### Selection of a crystal by elastic constant C11 from crystals of space group R-3

Which of 10 crystals of space group R-3 has an elastic constant C11 of 126 GPa, within 5 GPa? We calculated the elastic constant C11 with CHGNet 0.3.0 in the chgnet package, one candidate at a time. Values of the volume per atom from earlier calculations are collected for all candidates in the following table.

```
candidate,volume per atom (Å³)
La2CdNiO6,12.916
Y2ZnNiO6,11.091
Li2NbVO6,10.395
La2FeBiO6,14.814
Mn3SO6,11.049
La2YAlO6,13.337
CrIn6O12,12.413
KSbO3,16.083
TiNiO3,10.377
Li2TaNbO6,11.079
```

Among crystals of space group R-3, a larger volume per atom has mostly been found together with a lower elastic constant C11 in earlier results, and the selection of candidates was guided accordingly.

For Mn3SO6, the first candidate, the calculation yields 280 GPa. The value lies above the target. The next candidate, KSbO3, has a larger volume per atom of 16.083 Å³ and gives 129 GPa. As this value matches the target within the tolerance, the search ends with this crystal, after two runs in total.